At which biaxial strain in the (001) plane does the mean nearest-neighbour distance of Zr3TiO8 (I-42m) come to 2.0039 Å, within 0.0010 Å? Calculations with rigid-ion Morse, carried out in LAMMPS 22 Jul 2025, are used to answer this. The settings for which runs can be made are limited to -1, 0, +1 and +2 %. Values between or beyond these cannot be calculated.

The search begins at 0 %, where the result is 1.9872 Å.

The current value is too low. It is known that stretching a crystal usually moves its atoms apart, so the search continues with +2 %, which yields 2.0043 Å.

This lies within the tolerance of the target value, and no further runs are needed.